At which strain along [0001] under uniaxial stress does InSb (wurtzite) have a volume per atom of 34.4 Å³? A deviation of up to 0.1 Å³ is accepted. The search uses r2SCAN calculations run in GPAW. The set of accessible settings is limited to -2.4, -1.2, 0, +1.2 and +2.4 %.

Run 1: 0 %. Result: 34.9 Å³.

The current value is too high. It is known that stretching a crystal usually gives it more volume. The next setting is chosen on that basis. The run uses -2.4 %. It gives 34.4 Å³.

This value is within the tolerance around the target of 34.4 Å³. The search is complete after two runs.